# Search of crystals of space group C222 that contain oxygen for a wanted density

A crystal with a density of 4.219 g/cm³, within 0.100 g/cm³, was sought among 15 crystals of space group C222 that contain oxygen. The density was calculated for one candidate after another with PET-OMat-S in UPET.

For each candidate, the mean atomic mass, which was known beforehand, is given in the following table.

| candidate | mean atomic mass (u) |
|---|---|
| Hf2TiO6 | 55.6 |
| ScNb2GaO8 | 35.7 |
| HfV2MoO8 | 42.0 |
| ZrHf2TiO8 | 52.0 |
| HfTi2VO8 | 37.8 |
| HfSi2O6 | 36.7 |
| HfV3O8 | 38.3 |
| Ti3SnO8 | 32.5 |
| ScNb2AlO8 | 32.1 |
| TiSi2O6 | 22.2 |
| HfV2O6 | 41.8 |
| HfTiV2O8 | 38.0 |
| ZrHfV2O8 | 41.6 |
| HfVMo2O8 | 45.8 |
| ZrSi2O6 | 27.0 |

Earlier results for crystals of space group C222 that contain oxygen show that those with a higher mean atomic mass mostly have a higher density, and this was used to guide the choice of candidates. For HfV2MoO8, the first candidate, the density came out as 5.516 g/cm³. To bring the result down, Ti3SnO8 was taken next, as its mean atomic mass of 32.5 u is lower. It gave 4.343 g/cm³. From a straight line through the last two results, a mean atomic mass of about 31.5 u would be needed. ScNb2AlO8, with 32.1 u, is the closest of those left and gave 4.185 g/cm³. The target of 4.219 g/cm³ is met within the tolerance, so this crystal is the one that was sought.